Finding the biaxial strain in the (001) plane that gives Rb2PdTe2 (Immm) a chosen minimum direct gap

The aim is to find the biaxial strain in the (001) plane that brings the minimum direct gap of Rb2PdTe2 (Immm) to 1.26 eV, to within 0.01 eV. Calculations use AM05 in Quantum ESPRESSO. Geometries were relaxed with LDA before the runs reported here. Only the settings -1.5, 0, +1.5 and +3 % are available for runs.

Starting at 0 %, the calculation yields 1.30 eV. That is too high, and one run does not show which way to go, so a second run follows at -1.5 %. It gives 1.33 eV. Drawing a straight line through the last two points puts the target near +2.0 %. We run the closest available setting, +1.5 %, and get 1.26 eV. The target of 1.26 eV is thus met within the tolerance after three runs.